Calculations with r2SCAN, performed in the unnamed code, are used to locate the strain along [010] under uniaxial stress at which AlGa2N3 (Imm2) has a maximum zone-centre phonon frequency without LO shift of 722 cm⁻¹, within 1 cm⁻¹. Within this study, a crystal can be computed at -1, 0, +1 and +2 % only.

At 0 %, the starting point, the calculation returns 714 cm⁻¹. Because the value is below the target and its trend is not yet known, the next run is placed at +2 %. It gives 697 cm⁻¹. Drawing a straight line through the last two points places the target near −0.9 %. The run is made at −1 %, the nearest possible setting, and returns 722 cm⁻¹. That is close enough to the target of 722 cm⁻¹, so the search stops after three runs.